Finding the biaxial strain in the (001) plane that gives SiGe5Sn2 (I-42m) a target strain normal to the plane

For SiGe5Sn2 (I-42m), the biaxial strain in the (001) plane is varied until the strain normal to the plane comes to -1.8 % within 0.2 %. Runs use GPAW with PBEsol. Calculations can be run at -2, -1, +1 and +2 % and at no other settings.

A first run at +1 % yields -0.9 %. So far the value is too high. Given that a crystal that is stretched in a plane usually gets thinner across it, +2 % is run next and produces -1.7 %. The result lies within the tolerance of the target, and the search stops after two runs.